Sought here is the biaxial strain in the (110) plane at which Ge2SnPb (P-4m2) attains a mean nearest-neighbour distance of 2.674 Å, within 0.001 Å, as calculated with PBEsol in VASP. Runs are restricted to -1.5, -1, -0.5 and 0 %, and no intermediate settings can be computed.

A first run at 0 % results in 2.678 Å. It is known that stretching a crystal usually moves its atoms apart. As the current value is too high, the next setting is -1 %, and it gives 2.670 Å. According to a straight line through the last two runs, about -0.50 % should meet the target. The run at -0.5 %, the closest setting, gives 2.674 Å. Since the result falls within the tolerance of the target, the search ends.